Volume per atom of ScHf2TaO8 (I-4) as a function of biaxial strain in the (001) plane

For ScHf2TaO8 (I-4), the biaxial strain in the (001) plane is sought that gives a volume per atom of 11.24 Å³, with a tolerance of 0.02 Å³. All runs use PBEsol in VASP. The protocol allows calculations at 0, +1, +2 and +3 % and at no intermediate or further settings.

Run 1, at 0 %, gives 10.74 Å³. At this stage the result is too low, and stretching a crystal usually gives it more volume. Setting +1 % is therefore run next. It gives 10.90 Å³.

A straight line through the last two runs reaches the target at about +3.1 %. The nearest available setting is +3 %, which gives 11.23 Å³. This meets the target of 11.24 Å³ within the tolerance, and the search stops here.